### Picking from crystals of 5 elements by band gap

Here the task is to find, among 11 crystals of 5 elements, a crystal whose band gap is 1.523 eV, with a tolerance of 0.100 eV. Each candidate is calculated separately with LDA, running GPAW 26.7.0. These values rest on structures that had already been relaxed, using PBEsol rather than the present method. What I have to start with is the mean atomic mass of each candidate, listed below.

| candidate | structure | mean atomic mass (u) |
|---|---|---|
| AlGaIn2AsP3 | Cm | 61.77 |
| Ti2TaNiPd2Ge3 | Amm2 | 85.12 |
| Rb2BaMgP2O8 | P-3m1 | 37.32 |
| TiSiGe2N4O2 | P1 | 30.92 |
| Sc4Al2GaInN8 | Cmmm | 33.15 |
| Zr4TaNbW2C8 | P-1 | 68.91 |
| ScZn2GaIn2O8 | Pm | 43.08 |
| RbGa2TlTe2Se2 | F222 | 105.30 |
| YAl2Ga4InN8 | Pm | 40.54 |
| Al12BiSb4AsP6 | Cm | 53.36 |
| Zn2Co2Ru2SiGe | P-4m2 | 68.94 |

Earlier results tell me that, for crystals of 5 elements, the band gap mostly goes down when the mean atomic mass goes up. This guides which candidate I try next.

1. For TiSiGe2N4O2, the first candidate, I find 2.616 eV.
2. That is too high, so I turn to a crystal with a higher mean atomic mass: ScZn2GaIn2O8, at 43.08 u. It gives 1.588 eV.

That is within the tolerance, so this is the crystal I was looking for.